## Finding the biaxial strain in the (11-20) plane for a target strain normal to the plane in Ga2AsP (R3m)

Target: a strain normal to the plane of 0.89 % ± 0.08 % for Ga2AsP (R3m), by adjusting the biaxial strain in the (11-20) plane. Calculations: PET-OMat-S, UPET. Runs are only possible at the settings -1.5, -0.75, +0.75 and +1.5 %.

We start at +0.75 % and obtain −0.37 %. A crystal that is stretched in a plane usually gets thinner across it. With the value so far too low, the search continues at −0.75 %, which yields 0.42 %. A straight line through the last two runs reaches the target at about −1.64 %. The nearest available setting is −1.5 %, which gives 0.88 %. The result lies within the tolerance, and the search ends after three runs.